At what pressure does the change in volume per atom of MnNi2Ge (Heusler) reach −2.174 %, to within 0.300 %? We answer this with PBE calculations in GPAW 26.7.0. Calculations are available only at 2.5, 5, 7.5 and 10 GPa, so the answer has to be one of these settings.

Starting at 10 GPa, we find −5.207 %. Too low at the outermost setting: the remaining candidates all lie on one side. Moving to 7.5 GPa, we obtain −4.049 %. A straight line through the last two runs reaches the target at about 3.5 GPa. The nearest available setting is 2.5 GPa, which gives −1.460 %. Drawing a straight line through the last two results, we expect the target near 3.9 GPa. We therefore run at 5 GPa, the closest available setting, and obtain −2.804 %. The results for the adjacent settings 2.5 GPa and 5 GPa straddle −2.174 %, and neither is close enough. Of the two, 5 GPa is nearer, giving −2.804 %. Drawing a straight line between the two results, one would expect to reach the target at about 3.8 GPa.